## Biaxial strain in the (0001) plane as a control parameter for the volume per atom of WMoSe2S2 (P-6m2)

Calculations at the rev-vdW-DF2 level with CP2K 2026.2 were used to find the biaxial strain in the (0001) plane for which the volume per atom of WMoSe2S2 (P-6m2) equals 20.08 Å³ to within 0.06 Å³. The available settings are restricted to 0, +1.2, +2.4 and +3.6 %.

The search was started at 0 %, where 19.33 Å³ was found.

The value obtained so far was too low. Since stretching a crystal usually gives it more volume, the search moved to +2.4 %, which gave 20.07 Å³.

This result agrees with the target within the tolerance, so that no further runs were required.